SiGe (zinc blende): solving for the biaxial strain in the (110) plane at a given volume per atom

The task is to find the biaxial strain in the (110) plane that puts the volume per atom of SiGe (zinc blende) at 22.0 Å³, with a tolerance of 0.1 Å³. We calculate with Tersoff, using LAMMPS. The available settings are 0, +1.2, +2.4 and +3.6 %. There are no runs at any other setting.

We start at 0 %. That gives 21.3 Å³.

Current value: too low. The physics says that stretching a crystal usually gives it more volume, so the next setting is +2.4 %, and it yields 22.0 Å³.

That is close enough to 22.0 Å³, within the tolerance, so the search ends after two runs.